Using PBEsol in VASP, we look for the strain along [010] under uniaxial stress at which AlGaIn2S5O (Cm) has a mean nearest-neighbour distance of 2.256 Å, give or take 0.001 Å. We can only run the calculation at -3.6, -2.4, -1.2 and 0 %.

The starting point is 0 %, with a result of 2.267 Å. So far the result is too high. We know that stretching a crystal usually moves its atoms apart, and that points the search toward -1.2 %. The run with -1.2 % gave 2.264 Å. Drawing a straight line through the last two results puts the target at about -4.4 %. We run at -3.6 %, the closest setting available, and get 2.256 Å. That falls within the tolerance, which finishes the search after three runs.